The aim here is to find the biaxial strain in the (001) plane that gives AlInAsP (Pmm2) a band gap of 0.83 eV within 0.01 eV. All calculations were done with revPBE+D3(BJ) in CP2K 2026.2. Prior to these calculations, the crystal structures were relaxed with PBE. Only -3, -1.5, 0, +1.5 and +3 % can be used as settings.

The first run, at +1.5 %, gives 0.89 eV. The value is too high. Since one run alone does not indicate the direction, I tried +3 % next and obtained 0.84 eV. That is close enough to the target of 0.83 eV, and no further runs were needed.